The aim of this numerical experiment is to find, among 17 crystals that contain silicon, one whose density is 9.1 g/cm³ within 0.3 g/cm³. The density is calculated with PBEsol in VASP 6.6.1, one candidate at a time. The following table lists the mean atomic mass of each candidate, which is already known.

\begin{tabular}{lr}
\hline
candidate & mean atomic mass (u) \\
\hline
ZrSi3C4 (P3m1) & 27.94 \\
Co2NiRu2Si10 (Cm) & 43.97 \\
TiPtSiGe (Pm) & 85.92 \\
CoRuSi (half-Heusler) & 62.70 \\
Ta2Nb2Si3Ge (Pm) & 88.07 \\
Ti2NbVSi4 (Pmmm) & 43.99 \\
SiGe4 (R-3m) & 63.72 \\
SiC2O6 (C222) & 16.46 \\
ZrCu2Si2 (I4/mmm) & 54.90 \\
SiPbC2 (P-4m2) & 64.83 \\
CoNi2RuSi8 (Cm) & 41.84 \\
Si3Ge3Sn2 (R3m) & 67.45 \\
Na6SiS (P-6m2) & 24.76 \\
TiNbSiC (R3m) & 45.22 \\
Si5Ge4PbC2 (Pm) & 55.18 \\
HfSi2Ge2Sn3O16 (Pmm2) & 41.33 \\
TaVSi2 (P-6m2) & 72.02 \\
\hline
\end{tabular}

Since earlier results for crystals that contain silicon show a higher density mostly accompanying a higher mean atomic mass, this relation serves as a guide in the search.

The calculation for CoNi2RuSi8, the first candidate, yields 5.2 g/cm³.

The result is below the target, so we continue with Ta2Nb2Si3Ge, a candidate with a higher mean atomic mass (88.07 u), and obtain 9.2 g/cm³.

This crystal thus meets the target within the tolerance, which concludes the search after two runs.